Which strain along [0001] under uniaxial stress gives GaN (wurtzite) an electronic permittivity of 5.99, within 0.01? Calculations with PBEsol, carried out in VASP, settle this. Calculations are available only at 0, +0.8, +1.6 and +2.4 %.

The search begins at 0 %, which yields 5.85.

The first run used an extreme setting, and its value was too low. Only settings on one side therefore remain. The next run uses +1.6 %. It gives 5.93.

Fitting a straight line through the last two runs suggests about +2.80 %. At +2.4 %, the nearest available setting, the value is 5.99.

This result is within the tolerance. No further run is needed.

The table below lists all runs described above. They appear in the order in which they were made.

| strain (%) | electronic relative permittivity |
|---|---|
| 0 | 5.85 |
| 1.6 | 5.93 |
| 2.4 | 5.99 |